At what biaxial strain in the (0001) plane does the band gap of PtSnS4 (P-3m1) reach 0.45 eV, within 0.01 eV? Calculations with rVV10 in VASP are used to answer this. Before these calculations, the structures were relaxed with PBE+D3(BJ). Only the settings 0, +0.75, +1.5 and +2.25 % may be used for the runs.

The initial run is made at +2.25 % and gives 0.29 eV.

The search began at the end of the range. That first value was too low. So the remaining settings all lie on one side. Next comes +0.75 %, which gives 0.45 eV.

That result lies within the tolerance, and the search is complete.